One candidate at a time, the formation energy of 16 crystals of space group P2_1 that contain germanium is calculated with PBEsol in GPAW until one comes to -0.332 eV/atom within 0.040 eV/atom.

Below is the mean nearest-neighbour distance of each candidate, taken from earlier calculations.

| candidate | mean nearest-neighbour distance (Å) |
|---|---|
| Co2SiGe | 2.3269 |
| CoNiSiGe | 2.3407 |
| CoNiGe2 | 2.3900 |
| CoIrGe2 | 2.3881 |
| SiGeO4 | 1.6781 |
| PdRuSiGe | 2.4707 |
| SiGeP2O | 1.9341 |
| SiGeAs2O | 1.9880 |
| CoPtGe2 | 2.3999 |
| CoPtSiGe | 2.3533 |
| NiRuGe2 | 2.4244 |
| Re2SiGe | 2.4259 |
| Ge5Pb | 2.5377 |
| TiGeN2O | 1.8130 |
| NiRuSiGe | 2.3821 |
| CoReGe2 | 2.3922 |

Among crystals of space group P2_1 that contain germanium, a larger mean nearest-neighbour distance has mostly gone with a higher formation energy in earlier results. The choice follows this. A first calculation, for CoReGe2, gives -0.075 eV/atom. That is too high. The next candidate has a smaller mean nearest-neighbour distance: Co2SiGe (2.3269 Å), which gives -0.484 eV/atom. A straight line through the last two results puts the target at a mean nearest-neighbour distance of about 2.3512 Å. Of those left, CoPtSiGe comes nearest (2.3533 Å) and gives -0.359 eV/atom. The result is close enough to the target, and the search among crystals stops here.